### Finding the thickness of a film with (110) faces that gives CdSe (zinc blende) the wanted band gap

Which thickness of a film with (110) faces gives CdSe (zinc blende) a band gap of 1.9 eV, within 0.1 eV? Calculations with PBEsol+D3(BJ) in PySCF 2.15.1 settle this. The crystal structures used here are relaxed beforehand with PBEsol. The workflow accepts only 4.3, 8.6, 12.9 and 17.2 Å as settings, so the answer has to come from this list.

Starting at 12.9 Å, we obtain 1.1 eV. This is too low, and one run does not show which way to go, so we try 8.6 Å next. It gives 1.4 eV. The last step goes the right way but not far enough, so we continue to 4.3 Å. It gives 1.9 eV. This lies within the tolerance, so the search stops here after three runs.